The aim is to find the strain along [0001] under uniaxial stress that brings the volume per atom of FeCo (R-3m) to 10.761 Å³, to within 0.005 Å³. Calculations use PBEsol in VASP 6.6.1. Runs can only be done at -1.5, -0.75, 0, +0.75 and +1.5 %.

At 0 %, the first result is 10.805 Å³.

So far the result is too high. Given that stretching a crystal usually gives it more volume, −1.5 % is the natural next step, and it gives 10.759 Å³.

The target of 10.761 Å³ is thus met within the tolerance after two runs.

Between the runs, an interpolation puts exactly 10.761 Å³ at about −1.435 %.